This section follows a search for the thickness of a film with (010) faces that gives Ti3CoPd2Ge3 (Amm2) a mean nearest-neighbour distance of 2.515 Å, within 0.002 Å, the mean nearest-neighbour distance being calculated with r2SCAN in the unnamed code. Runs are possible at no settings other than 5.7, 11.5, 17.2 and 22.9 Å, so the question can be answered only to within the spacing of this set.

At 22.9 Å, the starting point, the result is 2.483 Å.

The search began at an end of the available settings, where the result proved too low. With every remaining option on the opposite side, the natural next step was 11.5 Å, and it produced 2.494 Å.

Since the last step moved towards the target without reaching it, the setting is carried on to 5.7 Å, which yields 2.515 Å.

This meets the target 2.515 Å within the tolerance, which concludes the search after three runs.